On the strain along [11-20] under uniaxial stress required for a given transverse strain of V2N (P-31m)

The question considered here is which strain along [11-20] under uniaxial stress gives V2N (P-31m) a transverse strain of 0.314 %, to within 0.030 %. It is answered with PET-OMAD-S calculations carried out in UPET 0.3.1. The set of settings at which calculations were possible is limited to -1, -0.5, +0.5 and +1 %.

At +0.5 %, the initial run yields -0.146 %.
At this stage the result is too low. It is known that a crystal that is stretched in one direction usually shrinks across it, and the search therefore moves to -0.5 %. This setting gives 0.155 %.
The last two results, joined by a straight line, indicate a setting of about -1.03 %. The next run uses the closest available value, -1 %, and gives 0.311 %.
This value meets the target of 0.314 % within the tolerance, so no further runs are required.